We search among 10 point defects in crystals that contain calcium for one with a defect formation energy of 4.1 eV within 0.2 eV, computing one candidate at a time with MACE-MPA-0+D3(BJ) in MACE 0.3.16. The table below lists the outward shift of the neighbours of each candidate from earlier calculations.

| candidate | crystal structure | defect | mean outward shift of neighbours (Å) |
|---|---|---|---|
| CaF2 | I4/mmm | F vacancy, +1.5% biaxial strain in the (001) plane, cell of 23 atoms | 0.026 |
| CaZn5O6 | P3m1 | O vacancy (site 2 of 6), cell of 35 atoms | -0.222 |
| CaRu2O6 | P-31m | Ca-on-Ru antisite, cell of 27 atoms | 0.303 |
| SrCaSi | Pnma | Si vacancy, cell of 23 atoms | 0.040 |
| CaCdO2 | P4/mmm | Cd-on-Ca antisite, cell of 32 atoms | 0.013 |
| SrCaTeS | R3m | Sr-on-Ca antisite, cell of 28 atoms | 0.068 |
| CaS | I4/mmm | Ca vacancy, −1.5% biaxial strain in the (001) plane, cell of 31 atoms | 0.077 |
| BaCa2PbO | P4/mmm | Ba vacancy, cell of 29 atoms | 0.039 |
| K2CaC2O6 | R-3m | O vacancy, cell of 32 atoms | -0.287 |
| CaTiSiO5 | C2/c | Ti-on-Si antisite, cell of 32 atoms | 0.158 |

Among point defects in crystals that contain calcium, a larger outward shift of the neighbours has mostly gone together with a lower defect formation energy in earlier results, and the search makes use of this. The search opens with the Sr-on-Ca antisite in SrCaTeS. Its defect formation energy is 0.0 eV. To raise the result, we pick the O vacancy in CaZn5O6, whose outward shift of the neighbours is smaller at -0.222 Å. The calculation gives 4.5 eV. The result lies above the target. We move to a larger outward shift of the neighbours and choose the Cd-on-Ca antisite in CaCdO2 (0.013 Å), which yields 4.1 eV. That is within the tolerance, so the search has found its crystal.